At which strain along [110] under uniaxial stress does the volume per atom of GaSb (zinc blende) reach 30.23 Å³, within 0.02 Å³? Calculations with MACE-MPA-0 in MACE answer this. Runs are possible only at 0, +1, +2 and +3 %.

A run at 0 % comes first. It gives 29.84 Å³. The value so far is too low. We know that stretching a crystal usually gives it more volume. This points to +1 % as the next setting. It gives 29.97 Å³. By a linear estimate, the target lies at about +3.0 %. The next run is at +3 %, the nearest available setting. It yields 30.22 Å³. This is within the tolerance of the target, 30.23 Å³. The search ends here, after three runs.